Which of 13 crystals that contain nitrogen has an effective electron mass of 0.64 mₑ, within 0.03 mₑ? The search answers this by calculating one candidate at a time with SCAN in VASP. The structures used here come from an earlier relaxation with PBE.

Earlier calculations give the minimum direct gap for every candidate. They are listed below.

```
candidate   structure  minimum direct gap (eV)
Y3Sc3GaN7         R3m                      1.4
AlInN2O8           C2                      3.9
Al5P4N           Imm2                      0.9
Si4SN4O            Cm                      5.4
Ti2N2O         Cmc2_1                      2.4
InAlN2         P4/mmm                      2.6
Sc2AlIn2N5       I4mm                      0.9
Lu2InN3          Immm                      2.0
Y2Sc3AlN6          Cm                      1.1
Y2Sc3GaN6          Cm                      1.2
ZnSnN2         Pna2_1                      0.3
ZnGeN2           R-3m                      1.3
HfSiN2O            Cm                      3.5
```

Among crystals that contain nitrogen, a larger minimum direct gap mostly goes with a larger effective electron mass. The search uses this to pick candidates. The search starts with InAlN2. The result is 0.18 mₑ. This result is too low. A crystal with a larger minimum direct gap is therefore next. This is Si4SN4O, with a minimum direct gap of 5.4 eV. It gives 0.78 mₑ. The value is above the target. The next candidate should have a smaller minimum direct gap. AlInN2O8 has 3.9 eV, and it gives 0.62 mₑ. This is within the tolerance. This crystal is the one sought.